### Which pressure gives Sr2CaTi3O9 (P4/mmm) the wanted lattice parameter c

The question here is which pressure brings the lattice parameter c of Sr2CaTi3O9 (P4/mmm) to 11.58 Å, within 0.01 Å. I ran rigid-ion Morse in LAMMPS to find it. The available runs cover 0, 1.5, 3, 4.5 and 6 GPa and nothing in between.

I start at 3 GPa and get 11.63 Å. With the value too high, I used what is known from physics: pressure usually shortens the lattice parameters. That pointed me to 4.5 GPa, and the run gave 11.60 Å. From a straight line through the last two runs I expect the target near 5.5 GPa, so I go to 6 GPa, the closest available. The result is 11.57 Å. That is within the tolerance, so I ended the search here after three runs.